Selecting from crystals that contain antimony by heat capacity at 300 K

We search 11 crystals that contain antimony for one with a heat capacity at 300 K of 16.20 J/(K·mol of atoms) (to within 0.09 J/(K·mol of atoms)), calculating candidates one by one with PET-OMAD-S in UPET. From earlier calculations, the candidates have the following values of mean nearest-neighbour distance.

| candidate | mean nearest-neighbour distance (Å) |
|---|---|
| K2Mg2SbP (Imma) | 2.95 |
| Al2SbAs (R3m) | 2.52 |
| SrCaMg4Sb4 (C2/m) | 2.93 |
| AlIn3Sb4 (I-42m) | 2.73 |
| Ca3SbN (Pm-3m) | 2.60 |
| LuYPt2Sb2 (P-4m2) | 2.81 |
| Al2SbP (P-4m2) | 2.47 |
| IrSbS (P2_13) | 2.46 |
| B4SbP3 (P-43m) | 2.01 |
| Ga3Sb2As (I-4m2) | 2.56 |
| AlIn2Sb3 (I-4m2) | 2.75 |

Among crystals that contain antimony, a larger mean nearest-neighbour distance has mostly gone with a higher heat capacity at 300 K in earlier results. We use this to pick candidates. The first result, for Ga3Sb2As, is 23.77 J/(K·mol of atoms). The value is above the target. The next candidate should have a smaller mean nearest-neighbour distance. B4SbP3 has 2.01 Å, and it gives 16.20 J/(K·mol of atoms). This crystal is the one we were looking for, and the search ends here after two runs.